**Among crystals with the cubic perovskite structure that contain fluorine, one with the right density**

Which of 12 crystals with the cubic perovskite structure that contain fluorine has a density of 6.823 g/cm³, within 0.100 g/cm³? To find out, the density is calculated with r2SCAN in VASP 6.6.1, one candidate at a time. For each candidate, the table below gives its mean atomic mass, which is known beforehand.

| candidate | mean atomic mass (u) |
|---|---|
| MgHgF3 | 56.4 |
| TlNiF3 | 64.0 |
| KZnF3 | 32.3 |
| RbNiF3 | 40.2 |
| CsMoF3 | 57.2 |
| BeHgF3 | 53.3 |
| MgCuF3 | 29.0 |
| TaClF3 | 54.7 |
| RbMgF3 | 33.4 |
| CsCdF3 | 60.5 |
| MgAgF3 | 37.8 |
| CsHfF3 | 73.7 |

A pattern from earlier results for crystals with the cubic perovskite structure that contain fluorine helps here: those whose mean atomic mass is higher mostly have a density that is higher.

The search starts with TlNiF3, whose density turns out to be 7.855 g/cm³.

That is too high, so the next candidate should have a lower mean atomic mass: TaClF3, at 54.7 u. It gives 6.842 g/cm³.

This crystal meets the target, and the search stops here.